To identify which of 14 crystals that contain selenium reaches a band gap of 0.9 eV, within 0.1 eV, the candidates are calculated in turn with WC in GPAW 26.7.0. Values of the mean atomic mass are known for all candidates and are summarised below.

```
candidate          mean atomic mass (u)
Li2AgPSe4 (I-42m)                    59
Cd2TeSe (P3m1)                      108
ZnHgSe2 (P3m1)                      106
Zn2SeS (Pmc2_1)                      60
SrSe (CsCl type)                     83
Zn2TeSe (P3m1)                       84
Pb3TeSeS (P3m1)                     143
Ga2CdSe4 (P-42m)                     81
Cu2Ag2TeSe (P4mm)                    92
SrAg2Se2 (P-3m1)                     92
Cd2SeS (P-4m2)                       84
LiInSe2 (P-4m2)                      70
Sn3Te2Se (I4/mmm)                   115
Sr3SeS2 (P-3m1)                      68
```

Among crystals that contain selenium, a smaller band gap is mostly seen where the mean atomic mass is higher, according to earlier results. This guides the selection. The search starts with Zn2TeSe, giving 0.5 eV. The value lies below the target. The next candidate, Sr3SeS2, has a lower mean atomic mass (68 u) and yields 2.1 eV. A straight line through the last two results places the target at a mean atomic mass of about 80 u. Of the remaining candidates, Ga2CdSe4 comes nearest (81 u) and gives 1.0 eV. This crystal is therefore the one sought, and the search is ended.